### Selecting a crystal with a prescribed surface energy from films with (110) faces

Among 11 films with (110) faces, the aim is to find one whose surface energy equals 2.280 J/m² to within 0.090 J/m². Candidates are calculated one after another with PET-OMat-S in UPET 0.3.1.

Earlier calculations provide the mean nearest-neighbour distance for all candidates. These values are collected below.

| candidate | crystal structure | film | mean nearest-neighbour distance (Å) |
|---|---|---|---|
| NiSiGe(110) | half-Heusler | 9.8 Å | 2.3696 |
| TaTe4(110) | P4/mcc | 9.2 Å | 2.8514 |
| VAlFe2(110) | Heusler | 6.0 Å | 2.4391 |
| LiMgBi(110) | half-Heusler | 6.9 Å | 2.7793 |
| TiZnNiCu(110) | P4mm | 8.6 Å | 2.4649 |
| MnIrB4(110) | Pmm2 | 9.7 Å | 1.8485 |
| Fe4Ni(110) | I4/m | 8.8 Å | 2.4289 |
| TaNbC2(110) | P4/mmm | 8.9 Å | 2.1639 |
| Al2CuAg(110) | P4mm | 6.0 Å | 2.6684 |
| Sc4GaN5(110) | C2/m | 5.9 Å | 2.0057 |
| Al2CoIr(110) | Heusler | 4.1 Å | 2.5487 |

Within films with (110) faces, earlier results link a larger mean nearest-neighbour distance to a smaller value of surface energy in most cases. The candidates are chosen accordingly.

For TaTe4(110), the first candidate, the calculation gives 0.110 J/m². To raise the value, the next candidate is Sc4GaN5(110), with a smaller mean nearest-neighbour distance of 2.0057 Å. Its result is 2.317 J/m². This is the crystal that was looked for, and the search ends.